### Screening crystals of two elements for a target minimum direct gap

Among 10 crystals of two elements, one with a minimum direct gap of 5.25 eV, within 0.10 eV, is sought. Calculations with PW91 in SIESTA are run one candidate at a time. Before these calculations, the structures had been relaxed with PBEsol.

For each candidate, the known mean atomic mass is shown in the table.

```
candidate          mean atomic mass (u)
Ta2S5 (Pmmn)                         75
SiO2 (rutile)                        20
Ge3N4 (P31c)                         39
SiO2 (P3_221)                        20
V2O5 (Pmmn)                          26
Rb2S (P6_3/mmc)                      68
BiF3 (Pnma)                          66
SiC (zinc blende)                    20
Cs2S (P6_3/mmc)                      99
MgSe (wurtzite)                      52
```

Among crystals of two elements, a higher mean atomic mass mostly goes with a smaller minimum direct gap. This follows from earlier results and guides the search.

First, Ta2S5 is calculated. The result is 0.94 eV.

The value falls short of the target. SiO2 (rutile), whose mean atomic mass is lower at 20 u, is calculated next. It gives 5.31 eV.

This matches the target of 5.25 eV. The search stops with this crystal.